Matching a target effective hole mass within crystals of space group C2/m

Among 11 crystals of space group C2/m, we look for an effective hole mass of 2.928 mₑ, within 0.100 mₑ, by computing one candidate at a time with PBE in VASP.

For each candidate, the minimum direct gap is known from earlier calculations, as the following table shows.

```
candidate,minimum direct gap (eV)
Ca2SnPbO6,1.07
HfTi3O8,1.92
YScInN3,1.15
MgPbC2N4,1.59
Y6ScInN8,0.76
AlInS3,0.90
Sr4NbBiO8,1.18
Mg5SnO6,1.33
Hf3SiO8,2.73
ScBiN2,0.89
Ga4SnO8,1.89
```

The choice follows a trend from earlier results: among crystals of space group C2/m, a larger minimum direct gap mostly comes with a larger effective hole mass. We start with Y6ScInN8 and obtain an effective hole mass of 0.505 mₑ. A larger minimum direct gap should raise the result, so we calculate HfTi3O8, with 1.92 eV, and find 2.910 mₑ. With this result inside the tolerance, the search identifies this crystal and concludes after two runs.